This section looks for a crystal among 11 crystals that contain aluminium whose formation energy is -3.4918 eV/atom, give or take 0.1000 eV/atom. Candidates are calculated one by one with PW91 in SIESTA. For reference, the following table lists the volume per atom of each candidate, taken from earlier calculations.

```json
[
  {"candidate": "AlIn4Sb5 (I-4)", "volume per atom (Å³)": 35.423},
  {"candidate": "LiHf2AlO6 (Pmm2)", "volume per atom (Å³)": 12.905},
  {"candidate": "Al4Ga2As5P (Cm)", "volume per atom (Å³)": 23.386},
  {"candidate": "AlGaAsN (P3m1)", "volume per atom (Å³)": 17.344},
  {"candidate": "LaAl2 (cubic Laves)", "volume per atom (Å³)": 22.709},
  {"candidate": "Nb3AlPtMo3 (R3)", "volume per atom (Å³)": 16.531},
  {"candidate": "AlInNi2Cu2 (P3m1)", "volume per atom (Å³)": 14.068},
  {"candidate": "Al4Ni3Pt (R3)", "volume per atom (Å³)": 13.072},
  {"candidate": "La2AlAgAu4 (R-3m)", "volume per atom (Å³)": 22.131},
  {"candidate": "Sc3AlO6 (R3)", "volume per atom (Å³)": 11.011},
  {"candidate": "YAl2InN4 (Cmmm)", "volume per atom (Å³)": 11.745}
]
```

The choice is guided by earlier results for crystals that contain aluminium: those whose volume per atom is larger mostly have a formation energy that is higher. The search opens with AlInNi2Cu2, and its formation energy is 0.1124 eV/atom. The last result is too high, which points to a crystal with a smaller volume per atom. For Sc3AlO6, with 11.011 Å³, we get -3.5094 eV/atom. It therefore matches the target of -3.4918 eV/atom, and the search is complete.